At which pressure does the volume per atom of SiGeO4 (Fmmm) come to 18.6 Å³, within 0.1 Å³? This is found out here by a series of calculations with rigid-ion Morse, carried out in LAMMPS 22 Jul 2025. Calculations can be run only at the following settings: 0, 3, 6 and 12 GPa.

First, the calculation is run at 0 GPa, giving 19.6 Å³.

A value that is too high has been obtained. As pressure lowers the volume per atom, the next run is made at 6 GPa. This run yields 18.6 Å³.

The required accuracy has been reached, and the search is finished with two runs.